## Screening crystals that contain tantalum for a chosen formation energy

The task: find, among 14 crystals that contain tantalum, a crystal whose formation energy is -1.2733 eV/atom within 0.0700 eV/atom. We run PBE in VASP 6.6.1, one candidate at a time. Earlier calculations provide the mean nearest-neighbour distance for every candidate, listed in the following table.

```
candidate          mean nearest-neighbour distance (Å)
Ta3NbAs3P (C2)                                    2.59
NaTa2HO6 (R3)                                     1.85
LaTaSi2O8 (I-4m2)                                 1.75
TaPb2BiO6 (R-3)                                   2.17
NaLiTa2O4 (P-3m1)                                 2.17
TaNb3C4 (Cmmm)                                    2.24
TaMo2CN2 (Amm2)                                   2.20
TaSi2C3 (Imm2)                                    1.94
Ta2NbCrP4 (Pmm2)                                  2.45
TaNbS5 (Cmcm)                                     2.33
KTaFeBiO6 (P4mm)                                  2.08
ZrTaNbN3 (C2/c)                                   2.19
TaOsBi2O8 (I-4)                                   1.97
TaSi2 (Fddd)                                      2.55
```

The choice follows a trend seen for crystals that contain tantalum. Earlier results show that a larger mean nearest-neighbour distance mostly comes with a higher formation energy.

First up is TaNb3C4, which gives -0.6297 eV/atom. That is too high, so the next pick has a smaller mean nearest-neighbour distance: KTaFeBiO6, at 2.08 Å. It gives -1.5934 eV/atom. That is too low, so the next pick has a larger mean nearest-neighbour distance: TaPb2BiO6, at 2.17 Å. It gives -1.7567 eV/atom. That run for TaPb2BiO6 moved away from the target. Mean nearest-neighbour distance does not settle it by itself, and we carry on. Since that is too low, we choose TaMo2CN2, with a larger mean nearest-neighbour distance of 2.20 Å, and obtain -0.5794 eV/atom. Since that is too high, we choose ZrTaNbN3, with a smaller mean nearest-neighbour distance of 2.19 Å, and obtain -1.2349 eV/atom. That matches the target -1.2733 eV/atom within the tolerance, so this is the crystal we wanted.